**Picking out one of the crystals that contain antimony by its density**

Target: a density of 4.7 g/cm³, within 0.1 g/cm³, among 9 crystals that contain antimony. Each candidate is calculated separately with rev-vdW-DF2 in VASP. The candidates, with their mean atomic mass, which is known already:

| candidate | structure | mean atomic mass (u) |
|---|---|---|
| PbSb2Te2S2 | R3m | 110 |
| Ge2SbS2I3 | Cmcm | 89 |
| B5SbP6 | Amm2 | 30 |
| SiGeSb2 | R3m | 86 |
| Bi5SbTe8S | Cm | 148 |
| VGe2Sb | R3m | 79 |
| Sb4Te4SeS | Cm | 111 |
| CrSb2F12 | P-1 | 35 |
| GaBiSb2Te6 | R3m | 129 |

Among crystals that contain antimony, a higher mean atomic mass has mostly gone with a higher density in earlier results, so the search uses that as a guide.

I started with B5SbP6, which gives a density of 2.9 g/cm³. Too low. Going to a higher mean atomic mass, I picked VGe2Sb (79 u), which gives 6.6 g/cm³. Too high. Going to a lower mean atomic mass, I picked CrSb2F12 (35 u), which gives 4.3 g/cm³. Nothing found after three runs. The goal was 4.7 g/cm³, and the results point to a mean atomic mass somewhere between 35 u and 79 u. No candidate left to try sits in that range. The nearest value came from CrSb2F12, with 4.3 g/cm³.